A crystal with a maximum atomic spin moment of 2.89 μB, within 0.05 μB, was sought among 11 films that contain iron. The maximum atomic spin moment was calculated for one candidate after another with PBEsol in GPAW. For each candidate the mean nearest-neighbour distance was known beforehand from earlier calculations, as shown in the following table.

| candidate | crystal structure | film | mean nearest-neighbour distance (Å) |
|---|---|---|---|
| Fe3Co5Ru2(010) | – | 10 Å, Ru at the surface | 2.401 |
| FeNiB2(010) | Pmc2_1 | 3.9 Å | 1.860 |
| FeNi2Pt(110) | Pmmm | 8.4 Å | 2.484 |
| FeCo(010) | P2_1/m | 11.8 Å | 2.383 |
| FeRh(110) | CsCl type | 4.2 Å | 2.500 |
| Fe5Cu2(110) | – | 14 Å, Cu at the surface | 2.425 |
| FeNi(110) | P4/mmm | 8.7 Å | 2.450 |
| FeGe(001) | P2_13 | 4.6 Å | 2.402 |
| FeRh2(110) | – | 8 Å, Fe at the surface | 2.500 |
| FeSiGe(010) | Ima2 | 11.4 Å | 2.370 |
| Fe3Ni(010) | Cmmm | 5.8 Å | 2.413 |

In the search, use was made of earlier results for films that contain iron, which show that a larger maximum atomic spin moment is mostly found together with a larger mean nearest-neighbour distance.

The first calculation was done for FeRh2(110) and gave a maximum atomic spin moment of 2.98 μB.

The result exceeded the target, and FeNi2Pt(110), whose mean nearest-neighbour distance was 2.484 Å, was chosen for its smaller mean nearest-neighbour distance. It gave 2.96 μB.

To bring the result down, FeNi(110) was taken next, as its mean nearest-neighbour distance of 2.450 Å is smaller. It gave 2.87 μB.

The tolerance is met, so this is the crystal that was being looked for.